Among 12 crystals that contain germanium, I wanted to find one with a minimum direct gap of 3.70 eV, allowing 0.20 eV. Rather than calculating all of them, I computed the minimum direct gap with r2SCAN in the unnamed code for one candidate after another. Before these calculations, I relaxed the structures with a different method, PBE. The following table shows the mean atomic mass for each candidate, known in advance.

| candidate | structure | mean atomic mass (u) |
|---|---|---|
| Cd2GeSnO6 | R3 | 51.2 |
| Si3GeO8 | Pmm2 | 23.7 |
| In2SiGeO7 | Cm | 40.2 |
| Zn6GeO7 | C2/m | 41.2 |
| Zr3GeO8 | I4/mmm | 39.5 |
| In4SiGe3O14 | R-3m | 42.2 |
| Si3Ge3N8 | Cc | 29.6 |
| GeSnTeSe | R3m | 99.5 |
| Si4GeC5 | R3m | 24.5 |
| Si3Ge3N8 | Imm2 | 29.6 |
| Zn4SiGeO8 | I-4 | 35.0 |
| Y2SiGeO7 | Cm | 35.5 |

For crystals that contain germanium, previous results indicate that the minimum direct gap is mostly smaller when the mean atomic mass is higher. This tells me which candidate to take next. The search starts with GeSnTeSe. Its minimum direct gap is 0.53 eV. The result is below the target. Moving to a lower mean atomic mass, I took Cd2GeSnO6, at 51.2 u, which gives 1.79 eV. Too low. The next choice is therefore Si4GeC5, with a lower mean atomic mass of 24.5 u. Its result is 3.83 eV. I thus arrive at Si4GeC5, whose value of 3.83 eV meets the target of 3.70 eV.